Which of 15 crystals that contain zirconium has a formation energy of -0.78 eV/atom, within 0.10 eV/atom? The formation energy is calculated with PBE in VASP for one candidate at a time. The mean atomic mass of each candidate is already known and is listed below.

\begin{tabular}{lrr}
\hline
candidate & structure & mean atomic mass (u) \\
\hline
K2La2Zr3O10 & I4/mmm & 46 \\
ZrTaNbO6 & P3m1 & 51 \\
ZrTaNbS6 & P3m1 & 62 \\
Cs2ZrAsP & Immm & 93 \\
ZrNiSb & Pnma & 91 \\
ZrMn9In2 & P4/mbm & 68 \\
KLaZr2O6 & Amm2 & 46 \\
ZrTiO4 & I4\_1md & 34 \\
ZrGe2N4 & R3m & 42 \\
ZrAl2PbSe6 & I-42m & 83 \\
Sc2ZrPbO6 & P4/mmm & 48 \\
ZrVN & Pmn2\_1 & 52 \\
ZrHfTi2S8 & Cmm2 & 52 \\
Zr2Mn3Fe9As7 & P-6 & 65 \\
ZrHfVO6 & P3m1 & 46 \\
\hline
\end{tabular}

Previous results for crystals that contain zirconium show mean atomic mass and formation energy rising mostly together, those with a higher mean atomic mass having a higher formation energy. This guides the selection.

The search starts with ZrNiSb, which gives -0.64 eV/atom. Too high a result calls for a lower mean atomic mass. The choice falls on ZrAl2PbSe6, whose mean atomic mass is 83 u, and it gives -0.60 eV/atom. Contrary to the rule of thumb, the result for ZrAl2PbSe6 moved away from the target. The mean atomic mass does not settle the matter, so further candidates follow. To bring the value down, a crystal with a lower mean atomic mass is needed. ZrMn9In2, with 68 u, gives 0.09 eV/atom. The rule of thumb fails for ZrMn9In2, whose result lies further from the target. Other things besides the mean atomic mass matter, and the search continues. Since the value is too high, ZrVN is chosen next for its lower mean atomic mass of 52 u. It yields -0.98 eV/atom. Since the value is too low, ZrTaNbS6 is chosen next for its higher mean atomic mass of 62 u. It yields -0.84 eV/atom. It is thus the crystal that was looked for.